Question: which of 10 crystals that contain magnesium has an effective hole mass of 1.29 mₑ, within 0.04 mₑ? We calculate the effective hole mass one candidate at a time, using r2SCAN+D4 in VASP. The crystal structures were relaxed beforehand with r2SCAN. The table below shows the band gap for each candidate. These values come from earlier calculations.

| candidate | structure | band gap (eV) |
|---|---|---|
| MgCd2HgTe2S2 | Cm | 0.5 |
| Mg7HgTe8 | Pm | 1.7 |
| MgHg4S5 | I-4 | 0.6 |
| MgCd2HgS4 | I-42m | 1.6 |
| Mg3Zn2CdTe6 | P3m1 | 1.6 |
| MgZnSe2 | R3m | 2.2 |
| Mg3Zn2CdSe6 | P3m1 | 1.8 |
| MgSO4 | Cmcm | 6.6 |
| MgInSiN3 | Cc | 2.5 |
| Mg5Cd6HgTe6S6 | P31m | 0.9 |

We pick candidates using earlier results for crystals that contain magnesium. In that group, band gaps and effective hole masses mostly rise together.

First up is Mg7HgTe8, with an effective hole mass of 0.44 mₑ. The value falls short. MgInSiN3 has a larger band gap, namely 2.5 eV. We calculate it and get 1.02 mₑ. Below target. The next choice is MgSO4, with a larger band gap of 6.6 eV. Its result is 2.59 mₑ. The search has stopped without a match. Going by the results so far and the search rule, the wanted crystal should have a band gap between 2.5 eV and 6.6 eV. None of the untried candidates falls in that range. The closest result was MgInSiN3's, at 1.02 mₑ.